At which biaxial strain in the (001) plane does the volume per atom of Be2C (antifluorite) reach 6.696 Å³, within 0.040 Å³? Calculations with PET-OMat-S in UPET answer this. Only the settings -3, -1.5, 0, +1.5 and +3 % are available for calculation.

The search opens at +1.5 % with a result of 6.971 Å³. So far the result is too high, and physics points the way: stretching a crystal usually gives it more volume. The search therefore tries 0 % and obtains 6.778 Å³. The direction is right, the distance not yet. At −1.5 %, the value is 6.586 Å³. The search ends without a match. Settings −1.5 % and 0 % sit next to each other and their results enclose the target of 6.696 Å³, but each falls outside the tolerance. The best available is 0 %, giving 6.778 Å³. Interpolating linearly between the two puts the target at roughly −0.6 %.